Finding the strain along [001] under uniaxial stress that gives BaSrZr2O6 (Pmm2) a chosen density

At which strain along [001] under uniaxial stress does the density of BaSrZr2O6 (Pmm2) reach 5.90 g/cm³, within 0.01 g/cm³? Calculations with LDA in VASP answer this. Only the settings -2.4, -1.2, 0, +1.2 and +2.4 % are available for runs.

The result of the first run, at +2.4 %, is 5.86 g/cm³. Here the value is too low, and stretching a crystal usually lowers its density. This points to 0 % as the next setting, which yields 5.93 g/cm³. A straight line through the last two runs reaches the target at about +1.0 %. The nearest available setting is +1.2 %, which gives 5.90 g/cm³. The result lies within the tolerance, and the search stops here.